The aim was to identify, among 12 crystals that contain cadmium, a crystal whose shear modulus is 76 GPa to within 2 GPa, with each candidate calculated in turn by PBEsol in Quantum ESPRESSO. Table entries below give the volume per atom of each candidate as known from earlier calculations.

```
candidate   structure  volume per atom (Å³)
CdS         NiAs type                  20.1
MgCd3      Cu3Au type                  20.6
Be3CdTe4        P-43m                  24.9
Zn2CdSe3         P3m1                  24.2
Cd3TeSeS         P3m1                  29.0
Sc2ZnCd       Heusler                  19.6
Mg2ZnCdO4        R-3m                  10.4
CaCdS2O8         Amm2                  12.4
MgCd2Te3        I-4m2                  34.0
MgCdS2           P3m1                  23.7
CdSO4             I-4                  17.7
MgCdO2           Pmmn                  11.3
```

Among crystals that contain cadmium, a larger volume per atom has mostly gone with a lower shear modulus in earlier results, and the choice of candidates is guided by this. The search starts with CdSO4, which yields a shear modulus of 4 GPa. With the result below the target, we turned to Mg2ZnCdO4, whose volume per atom of 10.4 Å³ is smaller, and found 75 GPa. This crystal is therefore the one that was looked for, and the search ends after two runs.